## Finding the right share of In replaced by Al for a chosen density in In6WO12 (R-3)

At which share of In replaced by Al does the density of In6WO12 (R-3) reach 5.0 g/cm³, give or take 0.1 g/cm³? Calculations with MACE-MPA-0 in MACE can answer that. The possible settings are 0, 16.7, 50, 83.3 and 100 %. Runs at other values are not an option.

A first calculation at 50 % yields 6.2 g/cm³. That is too high, and a single run does not show which way to go, so the next run is at 100 %. It gives 5.0 g/cm³. With this result inside the tolerance, the search is complete after two runs.